### Finding the thickness of a film with (10-10) faces that gives CuAuSb2 (P-3m1) a wanted work function

At which thickness of a film with (10-10) faces does the work function of CuAuSb2 (P-3m1) reach 4.184 eV, within 0.010 eV? This is answered with PBEsol calculations in CP2K. All structures used here come from an earlier relaxation with PBE. Possible runs are restricted to the settings 3.8, 7.5, 11.3 and 15.1 Å.

The first run, at 7.5 Å, gives 4.337 eV. The value is above the target. With a single point the direction is not yet known, so we try 11.3 Å next and get 4.441 eV.

The last step went the wrong way, so the next run is at 3.8 Å, on the other side. It gives 4.186 eV. The result falls within the tolerance. No further runs are needed.